## Searching crystals of space group P-4m2 for a given band gap

Which of these 11 crystals of space group P-4m2 has a band gap of 2.22 eV, within 0.09 eV? We calculate the band gap one candidate at a time with r2SCAN+D3(BJ)-ATM in the unnamed code. We already have the mean atomic mass of each candidate, shown below.

```
candidate	mean atomic mass (u)
YNbO4	40.97
Zn2SeS	60.45
AlInAs2	72.91
ZnCdSe2	83.93
Mg2SeS	39.91
Hg2SeS	128.05
ScNbO4	33.64
Mg3CdTe4	86.97
CdZnS2	60.48
LaNbO4	49.30
InCuTe2	108.39
```

For crystals of space group P-4m2, earlier results point to a pattern: when the mean atomic mass is higher, the band gap is mostly smaller. We choose candidates with that in mind.

We start with ZnCdSe2: 1.34 eV.

That is too low, so the next pick has a lower mean atomic mass: Zn2SeS, at 60.45 u. It gives 2.21 eV.

This is the crystal we were after, found after two runs.